# GaBBi2 (P3m1): Fermi velocity against biaxial strain in the (0001) plane

Runs with r2SCAN+rVV10 in VASP 6.6.1 are used to find the biaxial strain in the (0001) plane at which GaBBi2 (P3m1) reaches a Fermi velocity of 4.59 ×10⁵ m/s. A deviation of up to 0.03 ×10⁵ m/s is accepted. These calculations start from structures already relaxed with PBE. The runs are limited to -0.8, 0, +0.8 and +1.6 %.

A run at +1.6 % comes first. It gives 3.92 ×10⁵ m/s.

The first run sat at the edge of the available settings. Its value came out too low. All remaining candidates lie on one side, and 0 % is next. It yields 4.27 ×10⁵ m/s.

A straight line through the last two runs reaches the target at about -1.46 %. The nearest available setting is -0.8 %. It gives 4.57 ×10⁵ m/s.

This is close enough to the target of 4.59 ×10⁵ m/s. The search is complete.